For Os (hcp), we look for the biaxial strain in the (11-20) plane that gives a maximum zone-centre phonon frequency without LO shift of 187.91 cm⁻¹ within 3.00 cm⁻¹. The maximum zone-centre phonon frequency without LO shift is calculated with LDA, using VASP. For this question, the set of allowed settings is fixed: 0, +1, +2 and +3 %.

The first run, at 0 %, gives 224.67 cm⁻¹.
The result of the first run, made at the edge of the range of settings, was above the target. This leaves settings on one side only. Of these, +2 % is run next, with the result 194.68 cm⁻¹.
The result moved toward the target but did not reach it. So we go further, to +3 %, and get 179.10 cm⁻¹.
The search ends without a match. The target of 187.91 cm⁻¹ lies between the results for the neighbouring settings +2 % and +3 %, but neither result is within the tolerance. The closer of the two is +2 %, with 194.68 cm⁻¹. A straight line between the two results reaches the target at about +2.4 %.

The following table summarizes every run above, listed in the sequence in which it was done.

```
strain (%),"max. phonon at Γ, no LO shift (cm⁻¹)"
0,224.67
2,194.68
3,179.10
```